# A screen of germanium-doped crystals for a target substitution energy

The question is which of 16 germanium-doped crystals has a substitution energy of 4.630 eV, within 0.200 eV. The substitution energy is calculated for one candidate at a time with PBEsol in VASP. The following table shows the distance to the site's neighbours for each candidate. The values come from earlier calculations.

| candidate | crystal structure | defect | mean distance to neighbours (Å) |
|---|---|---|---|
| Al2GaSb3 | I-4m2 | Ge-doped, cell of 30 atoms | 2.4691 |
| GaAl3N4 | P3m1 | Ge-doped, cell of 32 atoms | 1.9478 |
| Cu4SbAs | P4mm | Ge-doped, cell of 24 atoms | 2.6293 |
| Al2GaInN4 | Pm | Ge-doped, cell of 32 atoms | 1.8874 |
| Al4SbAs2P | Pm | Ge-doped, cell of 32 atoms | 2.4584 |
| Al3In2AsP4 | R3m | Ge-doped, cell of 40 atoms | 2.3794 |
| AlGaAg2Te4 | I-4 | Ge-doped, cell of 32 atoms | 2.7359 |
| AlGaInP3 | Imm2 | Ge-doped, cell of 30 atoms | 2.5103 |
| ZrHfSi2 | Amm2 | Ge-doped, cell of 24 atoms | 2.7122 |
| AlCuO2 | R-3m | Ge-doped, +0.8% biaxial strain in the (0001) plane, cell of 28 atoms | 1.9465 |
| Ti2Al9W | P4/mmm | Ge-doped, cell of 24 atoms | 2.8098 |
| SrAuSi3 | I4mm | Ge-doped, cell of 25 atoms | 2.5946 |
| Na3AsS4 | I-43m | Ge-doped, cell of 32 atoms | 2.2264 |
| ZrTi2PtSi4 | Pm | Ge-doped, cell of 32 atoms | 2.6770 |
| AlB2N3 | I-4m2 | Ge-doped, cell of 30 atoms | 1.8475 |
| V3Si | Pm-3n | Ge-doped, cell of 32 atoms | 2.6364 |

Earlier results for germanium-doped crystals show a trend. Those with a larger distance to the site's neighbours mostly have a lower substitution energy. This guides the choice of candidate. The search starts with Ge-doped AlGaInP3. The result is 1.871 eV. The value is too low. The search moves to a smaller distance to the site's neighbours. For Ge-doped GaAl3N4, with 1.9478 Å, the result is 2.653 eV. The result falls short. Next comes Ge-doped AlB2N3, with a smaller distance to the site's neighbours of 1.8475 Å. The calculation gives 4.687 eV. This crystal meets the target of 4.630 eV. The search ends here.